Calculations with MACE-MPA-0 in MACE are used to find the share of Si replaced by Ge at which ZrPtSi2 (Pmma) has a longitudinal speed of sound of 4.3 km/s. A deviation of up to 0.1 km/s is accepted. The available settings are 25, 50, 75 and 100 %, and no others can be run.

Starting at 75 %, the calculation gives 4.5 km/s. This is above the target, and one run cannot tell which way to move. A second run at 100 % gives 4.3 km/s. This is within the tolerance. The search is complete.